## MgZnO2 (I-42d): biaxial strain in the (100) plane required for a given volume per atom

The question was at which biaxial strain in the (100) plane the volume per atom of MgZnO2 (I-42d) would be 11.874 Å³, with a tolerance of 0.005 Å³. It was answered by runs with PBEsol in VASP 6.6.1. Only the settings -1, -0.5, 0, +0.5 and +1 % were open to calculation.

A first calculation at 0 % yielded 11.852 Å³.
+1 % was tried next and gave 11.900 Å³. It had been chosen because the value was too low and because stretching a crystal usually gives it more volume.
A straight line through the last two runs reached the target at about +0.46 %. The nearest available setting, +0.5 %, gave 11.877 Å³.
The result lay within the tolerance around the target of 11.874 Å³, so no further run was made.